# A crystal with the target Fermi velocity among crystals that contain lithium

This section describes how I searched 8 crystals that contain lithium for a Fermi velocity of 5.965 ×10⁵ m/s (within 0.200 ×10⁵ m/s), computing the Fermi velocity for each candidate in turn with PBEsol in FLEUR. Before these calculations, I relaxed all structures with r2SCAN.

Each candidate's mean atomic mass is known in advance, as shown in the table below.

```
candidate          mean atomic mass (u)
Li2GaAu (F-43m)                   70.14
LiIn2Rh (Heusler)                 84.87
Li2AuSn (F-43m)                   82.39
LiBi (CsCl type)                 107.96
LiPt2Sn (Heusler)                128.95
LiGa2Rh (Heusler)                 62.32
LiSc2Rh (Heusler)                 49.94
LiNi2Sn (Heusler)                 60.76
```

I picked the next candidate using a trend seen in earlier results for crystals that contain lithium, where those with a higher mean atomic mass mostly also have a higher Fermi velocity.

1. For the first candidate, LiSc2Rh, the calculation gives 3.950 ×10⁵ m/s.
2. To raise the result, I turned to Li2GaAu, which has a higher mean atomic mass of 70.14 u. Its result is 10.350 ×10⁵ m/s.
3. The last two results, joined by a straight line, point to a mean atomic mass of about 56.30 u. Among those left, LiNi2Sn is closest, at 60.76 u. It yields 5.236 ×10⁵ m/s.
4. From a linear estimate based on the last two results, the target corresponds to a mean atomic mass near 62.10 u. The closest remaining candidate is LiGa2Rh, with 62.32 u. Its result is 8.227 ×10⁵ m/s.

I stopped the search at this point. The results and the search rule put the wanted mean atomic mass between 60.76 u and 62.32 u, but no untried candidate lies in this interval. Of the crystals I computed, LiNi2Sn came closest, at 5.236 ×10⁵ m/s.